Among 10 crystals that contain arsenic, we search for one with a band gap of 0.93 eV within 0.06 eV. Candidates are computed one by one using LDA (VWN) in FLEUR. Before the present calculations, each structure was relaxed with PBE.

For every candidate, mean atomic mass is known in advance:

| candidate | structure | mean atomic mass (u) |
|---|---|---|
| Cu6Hg3As4S12 | R3 | 66.70 |
| InAs | rock salt | 94.87 |
| AlAs | wurtzite | 50.95 |
| K2AgAs | Cmcm | 65.25 |
| Al2AsP | P3m1 | 39.96 |
| HgAsSe2 | R-3m | 108.36 |
| AgAs2 | Pnnm | 85.90 |
| K4Ag2SbAs | Amm2 | 71.10 |
| CdPt5As | P4/mmm | 166.10 |
| BAs | zinc blende | 42.87 |

The choice of candidates relies on a trend from earlier results for crystals that contain arsenic: a higher mean atomic mass mostly goes with a smaller band gap. First in line is CdPt5As, with a band gap of 0.00 eV. Since the value is too low, HgAsSe2 is tried next, having a lower mean atomic mass of 108.36 u. It yields 0.00 eV. Next is K2AgAs, whose mean atomic mass of 65.25 u is lower. Its result is 0.90 eV. Matching the target of 0.93 eV, this crystal is the one sought, found after three runs.